Which pressure gives YTlAu2 (Heusler) a Fermi velocity of 8.67 ×10⁵ m/s, within 0.01 ×10⁵ m/s? Calculations with revTPSS, carried out in VASP, settle this. The atomic positions and cell shapes had been optimised with r2SCAN in advance. The accessible settings are limited to 0, 0.5, 1 and 1.5 GPa.

The first setting tried is 0 GPa. It gives 8.56 ×10⁵ m/s. The opening run, at an outermost setting, returned a value below the target. All remaining candidates lie on one side of it. The search continues with 0.5 GPa, which gives 8.62 ×10⁵ m/s. The last two runs define a straight line that meets the target at roughly 0.92 GPa. The setting 1 GPa lies closest to this. It gives 8.67 ×10⁵ m/s. With this value the target is reached within the tolerance. The search is complete.

The following table summarizes every run in chronological order.

\begin{tabular}{lr}
\hline
pressure (GPa) & mean Fermi velocity (×10⁵ m/s) \\
\hline
0 & 8.56 \\
0.5 & 8.62 \\
1 & 8.67 \\
\hline
\end{tabular}